This section determines, by calculation with PBEsol in SIESTA 5.4.2, the strain along [0001] under uniaxial stress that gives CoNiTe2 (P-3m1) a transverse strain of 0.68 % to within 0.06 %. At settings other than -2, -1, +1 and +2 %, no runs could be done.

The first run, at +2 %, gives -0.57 %. The current result is too low, and a crystal that is stretched in one direction usually shrinks across it. This fixes the side on which the next setting is chosen. At -1 % the calculation gives 0.32 %.

By a linear estimate based on the last two runs, the target lies at about -2.2 %. The next run is therefore at -2 %, with the result 0.65 %. The deviation from the target is now within the tolerance, and the search is concluded.

Each of the runs discussed above appears in the table below, in order of execution.

| strain (%) | transverse strain (%) |
|---|---|
| 2 | -0.57 |
| -1 | 0.32 |
| -2 | 0.65 |